Here we search for the share of F replaced by H that gives NaF (rock salt) a Poisson's ratio of 0.151, to within 0.006. The calculations are done with PET-MAD-S 1.6, using UPET. The settings available to us are limited to 0, 25, 50, 75 and 100 %, so the search has to stay within these values.

We begin at 0 %. This first run gives 0.237. With 50 %, the next run gives 0.176. We chose this setting because the first run, made at one end of the range, gave a value that was too high, which leaves only the settings on one side. The last two runs define a straight line, and that line reaches the target near 70 %. The closest setting on offer is 75 %. It gives 0.152. We have reached 0.151 within the tolerance, and the search ends here.